Among 14 films with (0001) faces, we look for an ionisation energy of 7.200 eV within 0.200 eV, calculating one candidate after another with HSE06@PBE in GPAW 26.7.0. Structures used here come from earlier relaxations with PBE. Below is the band gap of each candidate, as obtained in earlier calculations.

| candidate | crystal structure | film | band gap (eV) |
|---|---|---|---|
| Al5In2N7(0001) | – | 15 Å, In at the surface | 1.050 |
| MgSnO3(0001) | R-3 | 19.0 Å | 4.332 |
| YGa3O6(0001) | – | 9 Å, Y at the surface | 2.934 |
| LiTaO3(0001) | R-3 | 19.3 Å | 6.292 |
| In2O3(0001) | R-3c | 12.3 Å | 2.591 |
| Si15P2N18(0001) | – | 7 Å, P at the surface | 2.764 |
| MgSiO3(0001) | R-3 | 4.6 Å | 4.779 |
| MgGeO3(0001) | R-3 | 9.3 Å | 5.339 |
| Ga3InO6(0001) | – | 9 Å, In at the surface | 3.256 |
| Rh4Ir2S9(0001) | – | 8 Å, Ir at the surface | 0.536 |
| SiO2(0001) | P3_121 | 7.4 Å | 5.317 |
| In2S3(0001) | R-3c | 6.0 Å | 2.127 |
| Ge15As2N18(0001) | – | 8 Å, As at the surface | 2.019 |
| Te(0001) | P3_121 | 6.0 Å | 0.667 |

In earlier results for films with (0001) faces, the band gap and the ionisation energy mostly rose together, with a larger band gap matching a higher ionisation energy. This informs which candidate comes next.

The calculation for LiTaO3(0001), the first candidate, yields an ionisation energy of 7.947 eV. To bring the value down, the next candidate has a smaller band gap. This is MgGeO3(0001) at 5.339 eV, giving 7.163 eV. The result is close enough to 7.200 eV, and this crystal completes the search.